## W3MoO12 (P4mm): setting the volume per atom by biaxial strain in the (001) plane

Target: a volume per atom of 13.80 Å³ for W3MoO12 (P4mm), within 0.03 Å³. The setting varied is biaxial strain in the (001) plane, and each run uses PBEsol in VASP. Only the following settings can be calculated: -2, -1, 0, +1 and +2 %.

A first run at 0 % yields 13.94 Å³.
−1 % is chosen next because the value is too high and stretching a crystal usually gives it more volume. It gives 13.79 Å³.
That is close enough to 13.80 Å³, and the search finishes here.
Interpolation between the runs puts exactly 13.80 Å³ at about −0.93 %.